# Targeting a prescribed lattice parameter a of AlBN2 (Pmm2) via the pressure

At which pressure does AlBN2 (Pmm2) attain a lattice parameter a of 2.750 Å (tolerance 0.002 Å)? This is addressed with rev-vdW-DF2 calculations performed in VASP 6.6.1. Calculations are available only at the following settings: 0, 2, 4, 6 and 8 GPa.

An initial run at 0 GPa gives 2.766 Å.
It is known that pressure usually shortens the lattice parameters. As the value so far is too high, the search moves to 2 GPa, which gives 2.757 Å.
From a straight line through the last two runs, the target lies at about 3.6 GPa. The run at 4 GPa, the closest available setting, gives 2.749 Å.
With 2.749 Å at 4 GPa, the search ends after three runs.